Which of these 12 crystals of space group P4/mmm reaches an effective hole mass of 0.54 mₑ within 0.04 mₑ? Running them in turn with LAK in VASP 6.6.1. Structures were relaxed beforehand with a different method, PBEsol. Minimum direct gap of the candidates, from earlier calculations:

```
candidate   minimum direct gap (eV)
TiSnPb2O6                       2.4
SrLi4Se2I2                      2.5
Cs3I2Br                         4.6
CaPb3Se2S2                      0.8
Li4PbSe2I2                      1.4
Sr2NbBiO6                       0.9
Ca2TiSnO6                       3.1
CaLi4Se2I2                      2.9
La2ScAlO6                       3.5
BaLi4Se2I2                      1.8
NaInICl                         1.2
ZrTiPb2O6                       2.2
```

Among crystals of space group P4/mmm, earlier results link a larger minimum direct gap to a larger effective hole mass in most cases. The choice follows this. First calculation, CaPb3Se2S2: 0.14 mₑ. Too low a result points to a larger minimum direct gap, and ZrTiPb2O6, at 2.2 eV, is calculated next, yielding 0.49 mₑ. Linear estimate for minimum direct gap: 2.4 eV. TiSnPb2O6 is closest among those left, with 2.4 eV. Value 0.54 mₑ. The crystal we looked for is found. The search ends.